**Biaxial strain in the (11-20) plane and the band gap of Zn3BeS4 (P3m1): locating a target value**

Exercise: at which biaxial strain in the (11-20) plane does the band gap of Zn3BeS4 (P3m1) reach 2.62 eV, within 0.02 eV? We answer this with calculations using PBEsol in VASP 6.6.1. The runs can be done at -2, -1, 0, +1 and +2 %. No other settings are possible.

First, a run at 0 %. This gives 2.57 eV. We are too low, but one run cannot show the way. The next run is at -1 %. It gives 2.62 eV. The target of 2.62 eV is reached within the tolerance. The search ends after two runs.